## Tuning the transverse strain of AlBP2 (R3m) by strain along [11-20] under uniaxial stress

The aim is to find the strain along [11-20] under uniaxial stress at which the transverse strain of AlBP2 (R3m) reaches 0.346 %, within 0.040 %. This is determined from LDA calculations in SIESTA. No runs can be made at settings other than -2, -1, +1 and +2 %.

The search begins at −1 %, which gives 0.179 %.

So far the result is too low. It is known that a crystal that is stretched in one direction usually shrinks across it. This points to −2 % as the next setting, and it gives 0.358 %.

With this result the target of 0.346 % is met within the tolerance, after two runs in total.

From interpolation between the calculated points, 0.346 % corresponds to roughly −1.93 %.